## Crystals of space group I4mm: a search by net spin moment per atom

Here we have 8 crystals of space group I4mm, and we look for one with a net spin moment per atom of 0.27 μB, within 0.05 μB. The net spin moment per atom is calculated for one candidate at a time with AM05 in VASP 6.6.1. Keep in mind that the structures were first relaxed with PBEsol, and only then were the values calculated with another method. From earlier calculations we already know the density of states near the Fermi level of each candidate. Here they are:

| candidate | DOS within 0.2 eV of the Fermi level (states/eV per atom) |
|---|---|
| HfTi3CrN5 | 0.37 |
| HfRuPb2O6 | 0.33 |
| CoNi2Mo2 | 1.08 |
| Ti3CrMoN5 | 0.44 |
| ZrTi3CrN5 | 0.37 |
| Fe4Ni3 | 0.82 |
| LuVCd | 1.04 |
| Fe2CoNi2 | 0.97 |

Here is a helpful pattern from earlier results: among crystals of space group I4mm, the density of states near the Fermi level and the net spin moment per atom mostly rise together. So we let the density of states near the Fermi level guide our choice. First we calculate Fe4Ni3 and get a net spin moment per atom of 1.64 μB. The value is above the target. We move to a lower density of states near the Fermi level and pick HfRuPb2O6, with 0.33 states/eV per atom, which gives 0.20 μB. The value is below the target. We move to a higher density of states near the Fermi level and pick HfTi3CrN5, with 0.37 states/eV per atom, which gives 0.24 μB. So this is the crystal we were looking for, and the search stops here after three runs.